The question here is at which biaxial strain in the (0001) plane the minimum direct gap of WS2 (R3m) reaches 2.40 eV, within 0.02 eV. Calculations with GFN1-xTB in tblite are used to answer it. Calculations are available only at the following settings: -3.6, -2.4, -1.2 and 0 %.

The first run, at 0 %, gives 2.16 eV. The opening run was placed at the edge of the range of settings. Its result fell short of the target, which leaves only the settings on one side to explore. Moving to -1.2 % gives 2.27 eV. A linear estimate from the last two points puts the target near -2.6 %, so we run at -2.4 %, the closest setting, and obtain 2.40 eV. Since this agrees with 2.40 eV within the tolerance, the search is complete after three runs.